Here we look for the thickness of a film with (10-10) faces at which the density of states near the Fermi level of Mg2Zn (P-62m) equals 0.35 states/eV per atom, within 0.01 states/eV per atom, based on PBE calculations in GPAW. Runs are available only at the following settings: 4.6, 9.3, 13.9 and 18.5 Å.

The first run, at 13.9 Å, gives 0.39 states/eV per atom.

The value is above the target, and a single run cannot tell the direction. A second run at 18.5 Å gives 0.34 states/eV per atom. That is within the tolerance, so the search ends here.